## Matching a target work function within films that contain hafnium

We screened 12 films that contain hafnium for a work function of 4.427 eV, within 0.080 eV, by calculating one candidate at a time with PBEsol in Quantum ESPRESSO.

Prior calculations supplied the mean nearest-neighbour distance for the candidates, which is tabulated as follows.

```
candidate        crystal structure    film  mean nearest-neighbour distance (Å)
ZrHf4N5(010)                  Immm   6.8 Å                                2.190
SrHfB2C2(11-20)              P-3m1   5.9 Å                                1.953
ZrHf2Ti2N5(110)             I4/mmm   8.8 Å                                2.103
Hf2W2N5(010)                  C2/m   8.5 Å                                2.056
Hf2NiRu(110)                P4/mmm   4.5 Å                                2.538
Zr3HfNbN5(010)                Imm2   9.0 Å                                2.186
Hf2GaSi(100)                Pmn2_1   3.7 Å                                2.624
Hf4CN2(100)                  I-4m2   6.8 Å                                2.201
Zr2HfN3(001)                I4/mmm  13.6 Å                                2.213
HfTa3(010)                    Cmmm  11.8 Å                                2.818
Zr3Hf2C2N3(010)               Immm   6.8 Å                                2.223
HfCo2Si2(100)               I4/mmm   3.7 Å                                2.303
```

Among films that contain hafnium, a larger mean nearest-neighbour distance had mostly gone with a larger work function in earlier results, and this was used to select the next candidate. For Hf4CN2(100), calculated first, the work function came out as 3.045 eV. Since the value fell short of the target, the next candidate was chosen with a larger mean nearest-neighbour distance. The calculation for Hf2GaSi(100) (2.624 Å) yielded 4.105 eV. A linear estimate based on the last two results gave a mean nearest-neighbour distance of about 2.752 Å. The candidate HfTa3(010), with 2.818 Å, was closest and resulted in 4.394 eV. The result met the target of 4.427 eV within the tolerance, and this crystal was taken as the one sought.